The target is a Fermi velocity of 3.245 ×10⁵ m/s for Ti2ZnSn (Pmmm), within 0.005 ×10⁵ m/s. I varied the pressure and calculated each setting with PBE in GPAW. The structures were not relaxed with the method used here. That step was done with PBEsol. I can only run it at 0, 1.5, 3, 4.5 and 6 GPa.

The first run, at 3 GPa, gives 3.303 ×10⁵ m/s. That is too high. One run doesn't show which way to go, so I made a second one at 4.5 GPa. It gives 3.329 ×10⁵ m/s. A linear estimate through the last two runs points to about −0.3 GPa. 0 GPa is the nearest setting available, and it gives 3.246 ×10⁵ m/s. That result meets the target within the tolerance. No further runs are needed.